We calculate the volume per atom of CdS (wurtzite) with PET-OMat-S in UPET at several values of the pressure until it equals 25.226 Å³ within 0.080 Å³. The search is restricted to the settings 0, 1, 2 and 4 GPa.

The first run, at 0 GPa, gives 26.173 Å³.

Because pressure lowers the volume per atom, a value that is too high calls for 2 GPa. Result: 25.279 Å³. The result is close enough to 25.226 Å³, so the search is complete after two runs.